The aim is to find the share of B replaced by C at which LuYIr6B4 (P6/mmm) has a density of states near the Fermi level of 0.370 states/eV per atom, to within 0.004 states/eV per atom. The runs use PBE in VASP 6.6.1. The settings available for the runs are 0, 25, 50, 75 and 100 %, and no others.

We start at 75 % and get 0.395 states/eV per atom. That is too high. One run does not show which way to go, so a second run follows at 100 %. It gives 0.471 states/eV per atom. Since the step went the wrong way, we run at 25 % on the opposite side and get 0.357 states/eV per atom. With 25 % and 75 % on either side of the target, we try 50 % in between and get 0.378 states/eV per atom. The target of 0.370 states/eV per atom lies between the results for 25 % and 50 %, which are neighbouring settings, but neither result is within the tolerance. The closest is 50 %, with 0.378 states/eV per atom. A straight line between the two results reaches the target at about 40 %.